For Ga2SiO5 (Pnma), the question is which biaxial strain in the (010) plane gives a volume per atom of 11.24 Å³ within 0.02 Å³. Each run is a MACE-MPA-0 calculation in MACE. Calculations are available only at -3, -2, -1 and 0 %.

At 0 %, the starting point, the result is 11.71 Å³. The last result is too high. As stretching a crystal usually gives it more volume, the next candidate is −1 %, whose run gives 11.54 Å³. The last two results, joined by a straight line, point to about −2.8 %. At −3 %, the nearest setting, the result is 11.23 Å³. With this run the target of 11.24 Å³ is reached within the tolerance, after three runs in all.